Here, PBE calculations in Elk 10.4.9 locate the biaxial strain in the (001) plane that gives Ag3Pt (Cu3Au type) a Fermi velocity of 8.72 ×10⁵ m/s to within 0.01 ×10⁵ m/s. The calculations use crystal structures relaxed beforehand with another method, r2SCAN. Runs are possible at 0, +0.75, +1.5 and +2.25 % only.

The first run, at +1.5 %, gives 8.61 ×10⁵ m/s.

This is below the target. One run does not show which way to move, so a second run follows at +2.25 %. It gives 8.72 ×10⁵ m/s.

With this result inside the tolerance, the search concludes after two runs.